**Crystals of four elements: search by maximum zone-centre phonon frequency without LO shift**

The goal is to find, among 12 crystals of four elements, one with a maximum zone-centre phonon frequency without LO shift of 279 cm⁻¹ ± 20 cm⁻¹. Each candidate is calculated with PET-OMAD-S in UPET.

Known values of mean nearest-neighbour distance from earlier calculations are collected here for all candidates.

```
candidate,structure,mean nearest-neighbour distance (Å)
AlGa3In4N8,Pm,1.999
Lu4Ag2AuRu,R-3m,2.912
SrCaCd4As4,C2/m,2.767
AlGa2In3Sb6,C222,2.706
Al2B2PN3,Pmm2,1.743
CsKMgS2,P-4m2,2.858
MgHg3Te2S2,P3m1,2.607
LiIn2AgS4,I-4,2.445
ZnHg2PbTe4,R3m,2.792
Li4Au2GePb,R3m,2.643
Al4SbAsP2,I-42m,2.435
Zn2Cd3Se2S3,R3m,2.423
```

In earlier results for crystals of four elements, the maximum zone-centre phonon frequency without LO shift is mostly lower where the mean nearest-neighbour distance is larger. The search relies on this within these crystals. First, ZnHg2PbTe4 is calculated, giving a maximum zone-centre phonon frequency without LO shift of 168 cm⁻¹. That is too low, so a crystal with a smaller mean nearest-neighbour distance comes next: MgHg3Te2S2, with a mean nearest-neighbour distance of 2.607 Å. It gives 333 cm⁻¹. A straight line through the last two results puts the target at a mean nearest-neighbour distance of about 2.668 Å. Of the remaining candidates, Li4Au2GePb comes nearest (2.643 Å) and gives 361 cm⁻¹. Li4Au2GePb goes against the rule of thumb: its result is further from the target, so other factors besides the mean nearest-neighbour distance matter. Since the value is too high, we choose SrCaCd4As4, whose mean nearest-neighbour distance is larger at 2.767 Å. The result is 190 cm⁻¹. Joining the last two results by a straight line gives a mean nearest-neighbour distance of about 2.702 Å. AlGa2In3Sb6, with 2.706 Å, is nearest among those left and yields 296 cm⁻¹. This crystal matches the target of 279 cm⁻¹, and the search ends after five runs.